Searching over pressure for a target density in Ti8C5 (R-3m)

I looked for the pressure at which Ti8C5 (R-3m) has a density of 4.54 g/cm³, allowing 0.02 g/cm³ either way, and used PBE in VASP 6.6.1 for every run. Runs can be done at 0, 4, 8, 12 and 16 GPa and at no other setting.

I started at 12 GPa, which gave 4.85 g/cm³. The current value is too high. Pressure raises the density, so I chose 8 GPa as the next setting. It gave 4.76 g/cm³.

A straight line through the last two runs reaches the target at about −1.8 GPa. The nearest setting available is 0 GPa, and it gave 4.55 g/cm³. Since this lies within the tolerance, no further runs were needed. The search took three runs in total.